## Adjusting the strain along [100] under uniaxial stress to reach a wanted effective hole mass in ScAlIn2N4 (Cm)

We want the strain along [100] under uniaxial stress at which ScAlIn2N4 (Cm) has an effective hole mass of 1.462 mₑ. A deviation of up to 0.020 mₑ is acceptable. The calculations use r2SCAN+rVV10 in VASP. The allowed settings are -2, -1, 0, +1 and +2 %, and no others.

At +2 %, the calculation gives 1.659 mₑ. The first setting lies at the end of the range. Its value is too high. So the search continues on the one side that is left, with 0 %. This gives 1.351 mₑ. The linear estimate is +0.7 %. Of the available settings, +1 % is nearest. It yields 1.466 mₑ. This is within the tolerance. The search ends here.